**Value of the share of Al replaced by In for a chosen band gap in AlN (wurtzite)**

The band gap of AlN (wurtzite) should reach 1.211 eV, within 0.200 eV. The share of Al replaced by In needed for this is found from PBEsol calculations in VASP. Calculations are available only at the following settings: 0, 25, 50, 75 and 100 %.

A first run is made at 75 %. It gives 0.570 eV. Since the value is too low and its trend unknown, a second run is made at 100 %. It yields 0.000 eV. By a linear estimate, the target lies at about 47 %. The next run uses the nearest available setting, 50 %, and gives 1.335 eV. This is within the tolerance, which ends the search after three runs.

All runs, in the order performed, are collected in the table below.

```
share replaced (%)  band gap (eV)
75                          0.570
100                         0.000
50                          1.335
```